# Target bulk modulus in crystals that contain cadmium

We search 14 crystals that contain cadmium for a bulk modulus of 68 GPa, within 3 GPa. One candidate is calculated at a time, with AM05 in SIESTA.

Earlier calculations provide the volume per atom for all candidates, as listed here.

| candidate | volume per atom (Å³) |
|---|---|
| Cd2AuPtPb2 (F222) | 22.29 |
| Zn3CdO4 (P-43m) | 12.75 |
| ZnCd3Se4 (P-43m) | 26.66 |
| NaCd3 (Cu3Au type) | 21.92 |
| Cd2NF (R-3m) | 14.44 |
| CdAu (CsCl type) | 18.30 |
| Cd2SeS (P-4m2) | 26.34 |
| Ga2CdO4 (I-4) | 14.47 |
| MgCd2Se3 (P6_3mc) | 28.41 |
| MgCdO2 (P3m1) | 14.35 |
| InCd2AgSe4 (I-42m) | 28.12 |
| LiCd (Fd-3m) | 18.06 |
| Ga2CdS4 (I-4) | 22.67 |
| LiLaCdP2 (Pmmm) | 19.30 |

Among crystals that contain cadmium, a larger volume per atom mostly goes with a lower bulk modulus. Earlier results show this, and the search uses it.

First we calculate Ga2CdS4. The bulk modulus is 38 GPa. This falls short. The next candidate, LiCd, has a smaller volume per atom of 18.06 Å³. Its result is 41 GPa. The result is below the target. Next is Cd2NF, whose volume per atom is smaller, at 14.44 Å³. It gives 97 GPa. A straight line through the last two results puts the target at a volume per atom of about 16.31 Å³. Among those left, Ga2CdO4 comes nearest (14.47 Å³). It gives 69 GPa. This is the one that was looked for. The search stops after four runs.